The question is at which biaxial strain in the (001) plane the minimum direct gap of K2TaNbO6 (P4/mmm) comes to 2.074 eV, within 0.005 eV. It was answered by calculations with revPBE using ABINIT 10.8.3. Relaxation of the crystal structures had been carried out with PBEsol before these calculations. No settings other than -1, 0, +1 and +2 % can be used in the calculations.

The calculation at 0 %, the first of the series, gave 2.039 eV. As the value was too low and the direction of change was not yet known, a second run was made at +1 %. It gave 2.003 eV. By a linear estimate, the target is reached at about −1.0 %. The run at the nearest setting, −1 %, yielded 2.077 eV. With this, the target was reached to within the tolerance after three runs in total.